The aim is to find the biaxial strain in the (001) plane at which WMo (Cmmm) has a density of 14.895 g/cm³, within 0.030 g/cm³. The runs use EAM in LAMMPS 22 Jul 2025. The possible settings are -2, -1, 0, +1 and +2 %. Values between them were not calculated.

The first run is made at -2 %. The result is 15.090 g/cm³. The last result was too high. In general, stretching a crystal usually lowers its density. This led to 0 % as the next setting, with a result of 14.732 g/cm³. A straight line through the last two runs reaches the target at about -0.9 %. The nearest available setting is -1 %. It gives 14.908 g/cm³. The result lies within the tolerance. No further runs were needed.

All runs are given in the following table. They appear in the order in which they were made.

| strain (%) | density (g/cm³) |
|---|---|
| -2 | 15.090 |
| 0 | 14.732 |
| -1 | 14.908 |